Finding the biaxial strain in the (10-10) plane that gives AlInS3 (P6_3/mmc) the wanted band gap

Question: at which biaxial strain in the (10-10) plane does AlInS3 (P6_3/mmc) reach a band gap of 0.955 eV, to within 0.010 eV? The answer comes from PBEsol calculations run in Quantum ESPRESSO. Runs exist for -2, -1, 0, +1 and +2 % and for no other settings.

At 0 %, the first result is 1.095 eV. This is too high. A single run can't tell us which way to move, so the next run is at +2 %, giving 0.953 eV. That result is within the tolerance, which ends the search.